### Finding a given minimum direct gap among crystals of three elements

The question is which of 11 crystals of three elements has a minimum direct gap of 0.4 eV, within 0.1 eV. The minimum direct gap is calculated with revPBE+D3(BJ) in CP2K 2026.2, one candidate at a time. The crystal structures had been relaxed with PBEsol before these calculations.

The candidates and their known mean atomic masses are as follows.

| candidate | mean atomic mass (u) |
|---|---|
| Al3Sb2P (I-4m2) | 59.24 |
| GaAlP2 (Pmc2_1) | 39.66 |
| GaAlN2 (Pm) | 31.18 |
| AlIn2P3 (I-4m2) | 58.26 |
| GaAgSe2 (I-42d) | 83.88 |
| LaLuO3 (R-3c) | 72.38 |
| AlIn2As3 (I-4m2) | 80.23 |
| ZnGeN2 (Pna2_1) | 41.51 |
| SrGa2As2 (P2_1/c) | 75.38 |
| AlIn2N3 (I-4m2) | 49.77 |
| GaAgO2 (P6_3/mmc) | 52.40 |

Earlier results for crystals of three elements point to a rule that holds for most of them: a higher mean atomic mass goes with a smaller minimum direct gap. The candidates were picked on that basis.

For ZnGeN2, the first candidate, the result is 1.9 eV. The result is above the target, so I took Al3Sb2P, with a higher mean atomic mass of 59.24 u. It gives 0.9 eV. The linear estimate from the last two results is a mean atomic mass of about 68.11 u. The closest remaining candidate is LaLuO3, at 72.38 u, giving 4.0 eV. Against the rule of thumb, LaLuO3 moved the value away from the target. The mean atomic mass evidently does not decide alone. I continued from there. Since the value is too high, the next choice is AlIn2As3, whose mean atomic mass is higher at 80.23 u. The result is 0.4 eV. This is the crystal in question. The search is finished after four runs.